The biaxial strain in the (001) plane is sought at which the strain normal to the plane of YVAs2 (P4/mmm) comes to −0.550 %, to within 0.060 %. Runs use PBEsol with VASP 6.6.1. Calculations are available only at -3, -1.5, +1.5 and +3 %.

The search begins at −1.5 % with a result of 0.278 %. The last result is too high. As a crystal that is stretched in a plane usually gets thinner across it, the next candidate is +1.5 %, whose run gives −0.291 %.

Drawing a straight line through the last two runs puts the target near +2.9 %. The closest available setting is +3 %, which gives −0.587 %. The result lies within the tolerance, and the search stops here.